Out of 13 crystals that contain oxygen, one with a shear modulus of 110 GPa is sought, within 4 GPa. Each candidate is calculated in turn with PBE in SIESTA. Earlier calculations give the formation energy for each candidate, as listed below.

```
candidate                  formation energy (eV/atom)
NaLiTa2O4 (P-3m1)                               -2.34
AlInO3 (cubic perovskite)                       -1.88
KNaO (half-Heusler)                             -1.13
Mg3ZnO4 (R-3m)                                  -2.44
LiAgO (P4/mmm)                                  -0.93
Na4PtO4 (I4/m)                                  -1.22
SrZnO2 (P4/mmm)                                 -1.90
ZnCuO2 (R3m)                                    -1.00
CdCoO2 (P-4m2)                                  -0.89
TiNbW2O8 (Pmmm)                                 -2.32
BaSrHf2O6 (Fm-3m)                               -3.46
CsAu3O2 (P-3m1)                                 -0.40
ZnCdO2 (P4/mmm)                                 -1.18
```

Previous results for crystals that contain oxygen suggest a link: a higher formation energy mostly comes with a lower shear modulus. The choice of candidates follows this.

ZnCuO2 is calculated first. The result is 26 GPa. The value lies below the target, so the next candidate needs a lower formation energy. Mg3ZnO4, with -2.44 eV/atom, gives 109 GPa. This is the crystal the search was aiming for.